The task is to find the strain along [0001] under uniaxial stress at which GaAl3N4 (P3m1) has a band gap of 3.04 eV, within 0.01 eV. Calculations with PBEsol in GPAW 26.7.0 provide the answer. You can run the calculation only at -0.8, 0, +0.8 and +1.6 %.

The search begins at 0 %, which gives 3.21 eV.

That is too high, and one run does not show which way to go, so the second run uses -0.8 %. It gives 3.29 eV.

A straight line through the two latest points meets the target at roughly +1.70 %. At +1.6 %, the nearest setting, the result is 3.04 eV.

That meets the target within the tolerance. The search ends here, after three runs.